At which biaxial strain in the (10-10) plane does the mean nearest-neighbour distance of Cd2Hg2SeS3 (P3m1) reach 2.5835 Å, within 0.0020 Å? This is answered by calculations with PBE in the unnamed code. The possible settings for a run are limited to -2, -1, 0, +1 and +2 %, so the answer has to be found among these values.

A first calculation at +2 % returns 2.6074 Å. So far the result is too high. It is known that stretching a crystal usually moves its atoms apart. The search therefore continues with +1 %, and the calculation returns 2.6004 Å. The last two runs, joined by a straight line, point to roughly -1.4 %. The closest setting that can be used is -1 %, and it yields 2.5843 Å. The deviation from the target is now within the tolerance. The search therefore ends after three runs.

Each run mentioned above appears once in the table below, in the order of execution.

| strain (%) | mean nearest-neighbour distance (Å) |
|---|---|
| 2 | 2.6074 |
| 1 | 2.6004 |
| -1 | 2.5843 |